We search 12 crystals that contain ruthenium for a net spin moment per atom of 0.98 μB, within 0.04 μB. Each candidate needs its own calculation. These use PBEsol in the unnamed plane-wave code.

The table below lists the density of states near the Fermi level of each candidate from earlier calculations.

| candidate | DOS within 0.2 eV of the Fermi level (states/eV per atom) |
|---|---|
| Co4Ru (C2/m) | 1.49 |
| Fe2PtRu (P4/mmm) | 1.49 |
| AlCoCuRu (I-4m2) | 1.00 |
| Ba2TaRuO6 (P4/mmm) | 0.31 |
| FeRuBi2O6 (R3) | 0.64 |
| CoNiRu (P2_1/m) | 1.44 |
| TiRuO4 (Cmmm) | 0.56 |
| RuBiO3 (cubic perovskite) | 0.75 |
| Ti4NiRu5 (P4/mmm) | 0.78 |
| Co3Ni2Ru (P3m1) | 1.14 |
| VRuBi2O6 (P4/mmm) | 0.62 |
| Ba2ZrRuO6 (P4/mmm) | 0.42 |

Among crystals that contain ruthenium, a higher density of states near the Fermi level mostly goes with a larger net spin moment per atom. This is known from earlier results. It guides the choice of candidates. First comes AlCoCuRu. The calculated net spin moment per atom is 0.42 μB. We are below the target. Next is Co4Ru, with a higher density of states near the Fermi level of 1.49 states/eV per atom. Its result is 0.99 μB. This is the crystal we were looking for. The search stops here.